The aim of this search is to identify, among 12 crystals of space group R-3m that contain nitrogen, one whose basal-plane lattice thermal conductivity at 300 K equals 12.95 W/(m K) to within 0.60 W/(m K). Each candidate was calculated individually with VASP 6.6.1 at the PBEsol level.

The table below lists the candidates together with their mean atomic mass, which is known in advance.

```
candidate,mean atomic mass (u)
Y2ScInN4,49
Sc2GaInN4,41
SrCN2,32
Y2ScGaN4,44
ScAl2InN4,34
YSc2InN4,44
ScGa2InN4,44
Sc3AlN4,27
Y2ScAlN4,38
Sc3GaN4,33
Al4GaN5,25
MgGeN2,31
```

Among crystals of space group R-3m that contain nitrogen, a higher mean atomic mass has in earlier results mostly gone with a lower basal-plane lattice thermal conductivity at 300 K. The selection of candidates was guided accordingly.

We began with Y2ScAlN4, obtaining a basal-plane lattice thermal conductivity at 300 K of 7.29 W/(m K). This is too low, so a crystal with a lower mean atomic mass was chosen next: MgGeN2, with a mean atomic mass of 31 u. It gives 19.90 W/(m K). Joining the last two points by a straight line suggests a mean atomic mass of roughly 35 u. We therefore calculated ScAl2InN4 (34 u), the closest of those left, obtaining 13.12 W/(m K). Its value matches the target of 12.95 W/(m K) within the tolerance, so this is the crystal being looked for.